# The hunt for a set effective electron mass among crystals of space group Pmm2 that contain oxygen

Among 9 crystals of space group Pmm2 that contain oxygen, the aim is one with an effective electron mass of 0.9 mₑ, give or take 0.1 mₑ. The effective electron mass is calculated with PBEsol in VASP for one candidate after another. For every candidate, the minimum direct gap is known from previous calculations:

| candidate | minimum direct gap (eV) |
|---|---|
| ZrSn2Pb3O9 | 2.1 |
| Zr2GaAuO6 | 0.6 |
| Ca2TiSnO6 | 3.3 |
| LiScHf2O6 | 3.5 |
| Ca2ZrTiO6 | 3.0 |
| NaYZr2O6 | 3.5 |
| Zr2HfSnO8 | 2.6 |
| ZrHfSeO3 | 1.0 |
| ScAuSn2O6 | 1.1 |

Guided by earlier results for crystals of space group Pmm2 that contain oxygen, the search relies on the finding that those with a larger minimum direct gap mostly show a larger effective electron mass.

To begin, ZrSn2Pb3O9 is calculated. Its effective electron mass is 0.4 mₑ. Below the target, then. Next in line is Ca2TiSnO6, chosen for its larger minimum direct gap of 3.3 eV, and it gives 1.8 mₑ. A straight line through the last two results puts the target at a minimum direct gap of about 2.5 eV. Of the candidates left, Zr2HfSnO8 comes nearest (2.6 eV), and it gives 0.5 mₑ. By a linear estimate from the last two results, the target lies near a minimum direct gap of 2.8 eV. The closest remaining candidate is Ca2ZrTiO6, at 3.0 eV, which yields 0.9 mₑ. This is the crystal the search was looking for, found after four runs.